The aim is to find, among 12 silver-doped crystals, one with a change in volume per atom of 4.125 % ± 0.200 %. Candidates are calculated one by one with PBE in VASP 6.6.1.

Earlier calculations give the distance to the site's neighbours for each candidate. These values are listed below.

| candidate | crystal structure | defect | mean distance to neighbours (Å) |
|---|---|---|---|
| SrLi4S2Br2 | P4/mmm | Ag-doped, cell of 36 atoms | 2.37 |
| Au2Bi | cubic Laves | Ag-doped, cell of 24 atoms | 3.33 |
| SiO2 | I-42d | Ag-doped, cell of 24 atoms | 2.03 |
| LuInAu2 | Heusler | Ag-doped, cell of 32 atoms | 2.98 |
| ZnTe | zinc blende | Ag-doped, cell of 32 atoms | 2.76 |
| PtRu5 | P-6m2 | Ag-doped, +1.5% biaxial strain in the (0001) plane, cell of 24 atoms | 2.75 |
| CoNi3Si8 | Cmmm | Ag-doped, cell of 24 atoms | 2.52 |
| MgCdSeS | P3m1 | Ag-doped, cell of 36 atoms | 2.58 |
| Pt | fcc | Ag-doped, cell of 27 atoms | 2.81 |
| ZnAu | CsCl type | Ag-doped, cell of 32 atoms | 2.86 |
| PtSb | NiAs type | Ag-doped, cell of 32 atoms | 2.86 |
| Mg2TiO4 | Imma | Ag-doped, cell of 28 atoms | 2.16 |

Earlier results for silver-doped crystals show that those with a larger distance to the site's neighbours mostly have a smaller change in volume per atom. This guides the choice. The search begins with Ag-doped ZnAu. The calculated change in volume per atom is 0.846 %. The value is below the target, so we pick a smaller distance to the site's neighbours. Ag-doped Mg2TiO4 has 2.16 Å and gives 2.710 %. To bring the value up, a crystal with a smaller distance to the site's neighbours is chosen. This is Ag-doped SiO2 (2.03 Å), which gives 4.112 %. This meets the target of 4.125 %. The search ends here.